**Matching a wanted minimum direct gap among crystals of space group R3m**

Which of 15 crystals of space group R3m has a minimum direct gap of 2.5 eV, give or take 0.1 eV? To answer this, we calculate the minimum direct gap of one candidate after another, using r2SCAN+D3(BJ) in VASP. The structures entering these calculations come from an earlier relaxation with PBEsol.

To guide the choice, the table below lists the mean atomic mass of each candidate, which is already known.

| candidate | mean atomic mass (u) |
|---|---|
| Al3GaSb4 | 80 |
| LaAgNCl | 74 |
| AlIn3N4 | 53 |
| In5As4P | 90 |
| CsGeBr3 | 89 |
| Zn5Te3Se2 | 87 |
| Ga3In2As5 | 81 |
| In5As3P2 | 86 |
| GaAlSb2 | 85 |
| Al5Sb4As | 70 |
| Zn2AsI | 83 |
| In2AsP | 84 |
| Al2SbP | 52 |
| ZnHgSe2 | 106 |
| Al5As4P | 47 |

The choice of candidates is guided by earlier results for crystals of space group R3m, in which a higher mean atomic mass mostly comes with a smaller minimum direct gap.

1. The calculation for AlIn3N4, our first candidate, yields 0.5 eV.
2. That falls short of the target, so we move to Al5As4P, which has a lower mean atomic mass of 47 u. The calculation gives 2.6 eV.

With this result the search is over, because this crystal is the one being sought.